### Finding a crystal of a chosen volume per atom among crystals of two elements

Sought: which of 11 crystals of two elements has a volume per atom of 13.4 Å³, within 1.0 Å³. The volume per atom is calculated with r2SCAN+D3(BJ) in the unnamed plane-wave code, one candidate at a time. The candidates, with their known mean atomic mass:

| candidate | structure | mean atomic mass (u) |
|---|---|---|
| PbTe | rock salt | 167.40 |
| WSe2 | P6_3/mmc | 113.93 |
| TiO | NiAs type | 31.93 |
| CaO | rock salt | 28.04 |
| MgS | zinc blende | 28.18 |
| NbRu | CsCl type | 96.99 |
| CaF2 | fluorite | 26.02 |
| CrB | rock salt | 31.40 |
| KBr | rock salt | 59.50 |
| MgI2 | CdI2 type | 92.70 |
| SnSe2 | CdI2 type | 92.22 |

Previous results for crystals of two elements indicate that a higher mean atomic mass mostly comes with a larger volume per atom. Candidates were chosen with this in mind. The search starts with MgS, for which a volume per atom of 22.4 Å³ is obtained. Above target, so the next candidate has a lower mean atomic mass: CaF2 at 26.02 u, giving 13.3 Å³. The target of 13.4 Å³ is met by this crystal. The search is complete after two runs.